## Finding the biaxial strain in the (100) plane that gives Y3Sc2AlN6 (Cm) a set mean nearest-neighbour distance

We want the biaxial strain in the (100) plane at which the mean nearest-neighbour distance of Y3Sc2AlN6 (Cm) reaches 2.226 Å, within 0.001 Å. r2SCAN calculations in VASP answer this. Only a fixed set of settings is available: -0.8, 0, +0.8 and +1.6 %.

We begin with +1.6 %. This gives 2.232 Å.

Our current result is too high. Because stretching a crystal usually moves its atoms apart, we choose 0 % next. That run gives 2.217 Å.

Fit a straight line to the last two points. It predicts the target at about +0.96 %. At +0.8 %, the nearest setting, we obtain 2.226 Å.

This is close enough. We end the search here.